## Finding the strain along [0001] under uniaxial stress that gives SrCa2P2O8 (R-3m) a target minimum direct gap

Goal of this workflow: a minimum direct gap of 5.40 eV (within 0.01 eV) for SrCa2P2O8 (R-3m), reached by adjusting the strain along [0001] under uniaxial stress. Each run is a PBEsol+D3(BJ) calculation in SIESTA 5.4.2. The set of settings that can be run is fixed to 0, +1.2, +2.4 and +3.6 %.

We start at +3.6 % and get 5.30 eV. With the first run at the end of the range already too low, every remaining candidate lies on one side. The workflow picks +1.2 % and obtains 5.37 eV. Drawing a straight line through the last two points puts the target near +0.2 %. We run at 0 %, the closest setting we can use, and get 5.40 eV. The result falls within the tolerance, which completes the search.